# Locating a prescribed maximum atomic spin moment within crystals of space group Pm-3m that contain nitrogen

Among 10 crystals of space group Pm-3m that contain nitrogen, the search looks for a maximum atomic spin moment of 1.376 μB, allowing 0.100 μB. Each candidate is calculated separately with PBEsol in the unnamed plane-wave code.

Earlier calculations give the mean nearest-neighbour distance of each candidate:

```json
[
  {"candidate": "HoY3N4", "mean nearest-neighbour distance (Å)": 2.421},
  {"candidate": "Fe4N", "mean nearest-neighbour distance (Å)": 1.997},
  {"candidate": "Ni4N", "mean nearest-neighbour distance (Å)": 1.989},
  {"candidate": "Mn3GaN", "mean nearest-neighbour distance (Å)": 2.015},
  {"candidate": "Hf3VN4", "mean nearest-neighbour distance (Å)": 2.217},
  {"candidate": "Co4N", "mean nearest-neighbour distance (Å)": 1.987},
  {"candidate": "Ho3ScN4", "mean nearest-neighbour distance (Å)": 2.364},
  {"candidate": "Cr4C3N", "mean nearest-neighbour distance (Å)": 2.024},
  {"candidate": "Ho3YN4", "mean nearest-neighbour distance (Å)": 2.410},
  {"candidate": "LaHo3N4", "mean nearest-neighbour distance (Å)": 2.472}
]
```

Earlier results for crystals of space group Pm-3m that contain nitrogen show that those with a larger mean nearest-neighbour distance mostly have a larger maximum atomic spin moment. This guides the choice of candidates.

1. For Ho3YN4, the first candidate, the maximum atomic spin moment is 3.856 μB.
2. Too high. A crystal with a smaller mean nearest-neighbour distance is chosen, Cr4C3N (2.024 Å), and gives 1.271 μB.
3. Below target, so the next candidate is Hf3VN4, with a larger mean nearest-neighbour distance of 2.217 Å. It gives 1.324 μB.

With this result inside the tolerance, the crystal is identified and the search is complete after three runs.